In this section, the biaxial strain in the (0001) plane was sought at which the band gap of Ga6AsN5 (P31m) reached 1.727 eV to within 0.009 eV. The runs were made with HSE06@PBE in GPAW. All structures used here had first been relaxed with PBE. Only the settings -0.8, 0, +0.8 and +1.6 % were open to calculation.

Starting at -0.8 %, the calculation gave 1.843 eV. The first run used the extreme setting at one end of the available range, and its value was already too high. Only settings on one side of it could therefore bring the value down, and the next run used 0 %, which gave 1.793 eV. A straight line through the last two runs reached the target at about +1.06 %. The nearest available setting was +0.8 %, which gave 1.731 eV. Since the value was within the tolerance, the search concluded, having required three runs in all.